Target: an effective hole mass of 0.727 mₑ for SiC (P6_3mc), within 0.005 mₑ, reached by adjusting the biaxial strain in the (0001) plane. Each run is a PBEsol calculation in Quantum ESPRESSO 7.5. No settings other than -3.6, -2.4, -1.2 and 0 % are available for runs.

The first run is made at 0 %. Result: 0.623 mₑ. The result from the first run, made at one end of the settings, is too low. The search is thus confined to one side, and -1.2 % follows. The value obtained is 0.730 mₑ. This result lies within the tolerance, so no further runs are needed. Total: two runs. Interpolation between runs puts exactly 0.727 mₑ at about -1.17 %.